### A crystal with a chosen maximum atomic spin moment among crystals with the Heusler structure

Among 16 crystals with the Heusler structure, we search for a maximum atomic spin moment of 3.23 μB, with a tolerance of 0.10 μB. The maximum atomic spin moment is calculated for one candidate after another, with WC in FLEUR. The structures used here come from an earlier relaxation with PBEsol. Earlier calculations give the density of states near the Fermi level for each candidate. They are listed in the table below.

| candidate | DOS within 0.2 eV of the Fermi level (states/eV per atom) |
|---|---|
| MnAlNi2 | 0.675 |
| VFe2Sn | 1.054 |
| ZrCo2Sn | 0.289 |
| TaMn2Al | 0.767 |
| MnNi2Sb | 0.553 |
| FeRu2Si | 0.725 |
| VFeRu2 | 0.979 |
| CrFe2Si | 1.401 |
| Ni2ReSn | 1.115 |
| CrAlFe2 | 1.918 |
| MnGaNi2 | 0.677 |
| VRh2Sn | 1.518 |
| VMn2Sn | 0.631 |
| AlFe2W | 0.802 |
| MnPd2Ge | 0.503 |
| MnFe2Si | 1.000 |

I used a trend from earlier results for crystals with the Heusler structure. In these, a higher density of states near the Fermi level mostly comes with a smaller maximum atomic spin moment.

The search begins with MnPd2Ge. Its maximum atomic spin moment is 3.79 μB. Since the result is too high, we look for a higher density of states near the Fermi level. MnGaNi2 has 0.677 states/eV per atom. Its result is 3.20 μB. It meets the target within the tolerance. The search needed two runs to find this crystal.